Finding a crystal with a set maximum gap near the Fermi level among carbon-doped crystals

Which of 9 carbon-doped crystals has a maximum gap near the Fermi level of 3.4 eV, within 0.1 eV? The maximum gap near the Fermi level is calculated with PBE in Quantum ESPRESSO, one candidate at a time.

Earlier calculations give the following distances to the site's neighbours for the candidates.

| candidate | crystal structure | defect | mean distance to neighbours (Å) |
|---|---|---|---|
| CsLaNF | R3m | C-doped, cell of 28 atoms | 2.530 |
| Ca2HN | P-3m1 | C-doped, cell of 36 atoms | 2.471 |
| BN | – | C-doped, sheet, cell of 32 atoms | 1.514 |
| SiGe5N8 | Pm | C-doped, cell of 28 atoms | 1.898 |
| Al5SbAs4 | R3m | C-doped, cell of 30 atoms | 2.032 |
| ScAl2InN4 | Pm | C-doped, cell of 32 atoms | 2.103 |
| GaN | Cmc2_1 | C-doped, +1.5% biaxial strain in the (11-20) plane, cell of 32 atoms | 1.981 |
| Ge2SiN4 | P2_1/m | C-doped, cell of 28 atoms | 1.864 |
| Sc2InN3 | I4/mmm | C-doped, cell of 30 atoms | 2.301 |

Among carbon-doped crystals, a larger distance to the site's neighbours has mostly gone with a smaller maximum gap near the Fermi level in earlier results, and the search uses this.

The first candidate is C-doped Al5SbAs4, with a maximum gap near the Fermi level of 0.7 eV.

Below the target. Next is C-doped BN, whose distance to the site's neighbours is smaller at 1.514 Å, with a result of 3.4 eV.

This crystal matches the target value 3.4 eV, so the search stops after two runs.